At what pressure does the lattice parameter a of TiSiP2I2 (Pm) reach 6.3774 Å, within 0.0200 Å? Calculations with r2SCAN+D3(BJ) in VASP 6.6.1 answer this. For this search, the available settings are 0, 0.5, 1 and 2 GPa. Values in between cannot be calculated.

Run one is at 2 GPa. It yields 6.1215 Å. We know that pressure usually shortens the lattice parameters. The current value is too low. This points to 0.5 GPa as the next setting. The result is 6.3855 Å. That is close enough to 6.3774 Å. The search stops after two runs.